Which of 10 crystals that contain hafnium has a formation energy of -2.586 eV/atom, within 0.090 eV/atom? The candidates were calculated one at a time with AM05 in SIESTA to answer this.

For each candidate, the volume per atom is already known from previous calculations and is shown below.

```
candidate	structure	volume per atom (Å³)
HfGeO4	P-42_1m	11.1
HfNbW2O8	P2/m	11.6
ZrHfSiGeO8	Pmmm	10.9
HfMoSi	Pnma	16.2
HfN	rock salt	11.4
HfTiV2O8	Cmm2	10.6
HfSiO4	Cmmm	10.2
Hf3SiGe2N8	Pm	14.2
Hf2SiGe3N8	Pm	13.5
Sr3HfF10	Pmmm	13.2
```

Among crystals that contain hafnium, a larger volume per atom has mostly gone along with a higher formation energy in earlier results, which served as a guide in this search. For HfN, the first candidate, the calculated formation energy is -2.056 eV/atom. The value is too high, which points to a crystal with a smaller volume per atom, and HfTiV2O8, whose volume per atom is 10.6 Å³, yields -2.940 eV/atom. A linear estimate from the two latest results places the target near a volume per atom of 10.9 Å³, so ZrHfSiGeO8, whose volume per atom of 10.9 Å³ is the closest among those remaining, is next. It gives -2.621 eV/atom. This crystal meets the target within the tolerance and ends the search.